The aim of this experiment is to find the pressure at which SiGeSn2 (P-4m2) has a lattice parameter c of 6.11 Å, with a tolerance of 0.01 Å. The runs use PBE+D3 in VASP. Within this protocol, a run can be made at each of 0, 1.5, 3, 4.5 and 6 GPa, and at no setting outside this list.

We begin at 6 GPa, which yields 5.93 Å. The value so far is too low. Since pressure usually shortens the lattice parameters, the next run moves to 3 GPa, which gives 6.01 Å. A straight line through the last two runs reaches the target at about -0.8 GPa. The nearest available setting is 0 GPa, which gives 6.11 Å. With this the target of 6.11 Å is met within the tolerance, and the search is complete.